The task is to find which of 8 crystals that contain germanium has a band gap of 0.6 eV, within 0.1 eV. The band gap is calculated one candidate at a time with HSE06@PBE in GPAW 26.7.0. For the crystal structures, a relaxation with another method, r2SCAN, was done first.

The table below gives the mean atomic mass of each candidate, which was known in advance.

| candidate | structure | mean atomic mass (u) |
|---|---|---|
| MgGeP2 | Pna2_1 | 40 |
| Si2Ge | I-4m2 | 43 |
| GeTe | rock salt | 100 |
| SiGe | C2/m | 50 |
| Ge2O3 | P2_1/c | 39 |
| SiGe3O8 | C2/m | 31 |
| SiGe | P6_3mc | 50 |
| Si3Ge | C2 | 39 |

Earlier results for crystals that contain germanium show that those with a higher mean atomic mass mostly have a smaller band gap. That gives a sensible way to choose which candidate to try.

The search begins with SiGe (P6_3mc). Its band gap is 0.9 eV.

The result is above the target. I therefore moved to a crystal with a higher mean atomic mass, namely GeTe (100 u), which gives 0.5 eV.

This crystal is the answer, since its result is within the tolerance of the target.